**Share of O replaced by N and the lattice parameter c of MgZnO2 (P-6m2)**

Calculations with PBEsol in VASP show at which share of O replaced by N the lattice parameter c of MgZnO2 (P-6m2) comes to 4.189 Å, within 0.009 Å. The available settings are 0, 6.25, 12.5 and 25 %. No others can be used.

First, a run at 6.25 %. It gives 4.249 Å. This is too high. One run does not show which way to go. So a second run is made at 12.5 %. It gives 4.214 Å. The value moved the right way but has not reached the target. We continue to 25 %. It yields 4.167 Å. The search ends without a match. The settings 12.5 % and 25 % are neighbours, and the target of 4.189 Å lies between their results. Neither result is within the tolerance. The closest is 25 %, with 4.167 Å. A straight line between the two results reaches the target at about 19.1 %.